Target: a maximum atomic spin moment of 1.683 μB, tolerance 0.200 μB, among 10 crystals of the Cu3Au type. The calculations use WC in FLEUR MaX-R8.1 and treat one candidate at a time. These calculations use structures relaxed earlier with PBEsol. Earlier calculations give the density of states near the Fermi level of each candidate:

| candidate | DOS within 0.2 eV of the Fermi level (states/eV per atom) |
|---|---|
| FePt3 | 1.1 |
| GdPt3 | 0.7 |
| TiCo3 | 1.4 |
| GdRu3 | 1.3 |
| PrPt3 | 2.0 |
| GdIr3 | 1.0 |
| Fe3Ge | 0.8 |
| AlFe3 | 0.7 |
| Ni3Au | 1.7 |
| Ni3Pt | 1.6 |

For crystals of the Cu3Au type, earlier results link a higher density of states near the Fermi level to a smaller maximum atomic spin moment in most cases. The search uses this to pick candidates.

The candidate Fe3Ge goes first and gives 2.127 μB. The value is too high. Next comes GdIr3, with a higher density of states near the Fermi level of 1.0 states/eV per atom, and it gives 6.890 μB. The result for GdIr3 moves away from the target, against the rule of thumb, so the density of states near the Fermi level does not decide everything. Since the value is too high, we choose PrPt3, whose density of states near the Fermi level is higher at 2.0 states/eV per atom. Its result is 1.592 μB. This crystal is the one the search looks for, and the search ends after three runs.